Selecting from crystals that contain cadmium by transverse speed of sound

Problem: which of the 13 crystals that contain cadmium has a transverse speed of sound of 1.873 km/s, to within 0.070 km/s? The transverse speed of sound is calculated with MACE-MPA-0 in MACE 0.3.16, one candidate at a time.

The candidates and their mean nearest-neighbour distances, as found in earlier calculations, are given in the table.

```
candidate           mean nearest-neighbour distance (Å)
Mn2CdTe3 (P-6m2)                                  2.926
CdSnAs2 (I-42d)                                   2.665
CdAs2O6 (P-31m)                                   1.921
MgScGa3CdO8 (R3m)                                 2.036
ZnCdSn2Sb4 (I-4)                                  2.741
ZnCdNiO3 (Imm2)                                   2.041
ZnGa4CdO8 (F-43m)                                 2.027
CaZn10Cd (P6/mmm)                                 2.699
Na4ZnCdS4 (I222)                                  2.561
CdCu2SiTe3Se (Cm)                                 2.514
Ca10ZnCdO12 (C2/m)                                2.362
CdS (rock salt)                                   2.753
Cd2MoC2 (Imm2)                                    2.181
```

In earlier results for crystals that contain cadmium, the mean nearest-neighbour distance and transverse speed of sound mostly move in opposite directions, a larger mean nearest-neighbour distance going with a lower transverse speed of sound. This shapes the choice.

The first candidate is ZnCdNiO3. Its transverse speed of sound comes out at 1.951 km/s.

The value is too high. Moving to a larger mean nearest-neighbour distance, Cd2MoC2 (2.181 Å) gives 1.832 km/s.

We have found the crystal matching 1.873 km/s, after two runs.